## Which crystal fits? A target net spin moment per atom among crystals that contain rubidium

The task is to find a crystal among 12 crystals that contain rubidium whose net spin moment per atom is 0.17 μB. A deviation of 0.04 μB is allowed. We calculate one candidate after another with PBE in GPAW. Previous calculations provide the volume per atom for all candidates. They are listed in the following table.

```
candidate         structure  volume per atom (Å³)
RbFe2S3                Cmcm                 22.89
Rb2NaFeF6             Fm-3m                 16.06
Rb2MnSe2               Ibam                 34.12
RbScFeN2              P-4m2                 19.39
RbMnBr3            P6_3/mmc                 33.08
RbMnTe2               I-4m2                 35.28
CsRbVF6               F-43m                 20.25
Rb2MnS2                Ibam                 30.45
RbLaRu2O6            P4/mmm                 12.56
RbFeF3     cubic perovskite                 14.94
RbKMnF4                I4mm                 18.01
RbNiCl3            P6_3/mmc                 26.02
```

Earlier results for crystals that contain rubidium show a trend. Those with a larger volume per atom mostly have a larger net spin moment per atom. We use this to choose the next candidate.

1. First comes RbNiCl3. The calculated net spin moment per atom is 0.40 μB.
2. Too high. We move to a smaller volume per atom and choose CsRbVF6 (20.25 Å³). The result is 0.11 μB.
3. The last two results give a linear estimate. The target should lie at a volume per atom of about 21.44 Å³. Among those left, RbFe2S3 is closest at 22.89 Å³. It yields 0.16 μB.

This crystal meets the tolerance. The search ends after three runs.